We want to find, among 13 crystals of space group Fdd2, one with a Debye temperature of 243.25 K give or take 30.00 K. Each candidate is calculated in turn using UPET with PET-OMat-S. The table below lists the mean nearest-neighbour distance of each candidate, taken from earlier calculations.

```
candidate	mean nearest-neighbour distance (Å)
In2O3	2.13
Al2O3	1.82
TaNbN2	2.23
Ca2AlPd2	2.74
Nb3AsP2	2.56
WSiGe	2.63
Au2O3	2.00
ZrHfN2	2.27
Sr3As2	3.10
Eu2AlPd2	2.79
NbVN2	2.11
MoSiGe	2.58
TiAlAs	2.64
```

Previous results for crystals of space group Fdd2 show Debye temperature mostly decreasing as mean nearest-neighbour distance increases, so the candidates are chosen with that in mind. Our first calculation is for Sr3As2, with a result of 181.64 K. That is too low, so we move to a crystal with a smaller mean nearest-neighbour distance: Eu2AlPd2, at 2.79 Å. It gives 203.35 K. From the last two results, a linear estimate gives a mean nearest-neighbour distance of about 2.22 Å. TaNbN2, at 2.23 Å, is the closest remaining candidate, and the calculation gives 652.27 K. Going by a straight line through the last two points, the target should sit at a mean nearest-neighbour distance of about 2.74 Å. The best match still available is Ca2AlPd2, with 2.74 Å. Its result is 262.89 K. Since the value is within the tolerance, this is the crystal the search was meant to find.